**Search among crystals that contain tellurium for a target mean nearest-neighbour distance**

For 12 crystals that contain tellurium, the question is which one has a mean nearest-neighbour distance of 2.611 Å within 0.020 Å. Runs use rev-vdW-DF2 with VASP, one crystal at a time. For every candidate the mean atomic mass is available beforehand:

```
candidate          mean atomic mass (u)
AlSnTe3 (P-31m)                   105.7
Ge2Pb2TeSe3 (Pm)                  115.5
InGeBi3Te7 (P3m1)                 142.3
SnBi2Te4 (R-3m)                   149.6
CdPbTe2 (P-3m1)                   143.7
BiSbTe2Se (C2/m)                  133.0
Ge4TeSe3 (Cmc2_1)                  81.9
CoAgTe4 (P2/m)                    112.9
ZrW3Te4Se4 (P3m1)                 122.4
ZnFeTe2 (P-4m2)                    94.1
Mn2TeSeS2 (Pm)                     63.4
Nb4TeSe4S3 (P3m1)                  75.9
```

Earlier results for crystals that contain tellurium show that those with a higher mean atomic mass mostly have a larger mean nearest-neighbour distance. This trend guides the choice of candidates, and it applies only to crystals that contain tellurium.

Starting with Nb4TeSe4S3, the calculated mean nearest-neighbour distance is 2.569 Å. Below target, so a higher mean atomic mass is needed. Ge4TeSe3, at 81.9 u, gives 2.608 Å. This crystal is the one sought, and the search ends after two runs.